Using LDA in VASP 6.6.1, we searched for the number of layers giving an electron affinity of 2.72 eV for SnO (P4/nmm), to within 0.08 eV. The structures had been relaxed beforehand with PBE+D3(BJ). The available runs covered 1, 2, 3 and 5 layers and no other settings.

We started at 5 layers, which gave 4.28 eV. Because the first run, at an extreme setting, already gave a value that was too high, the search could only move in one direction. 2 layers came next and gave 3.78 eV.

The change was in the right direction but too small, so we went on to 1 layer, which gave 2.73 eV. This was within the tolerance, and the search ended after three runs.

The table below lists all runs described above, in the order in which they were made.

```
layers  electron affinity (eV)
5                         4.28
2                         3.78
1                         2.73
```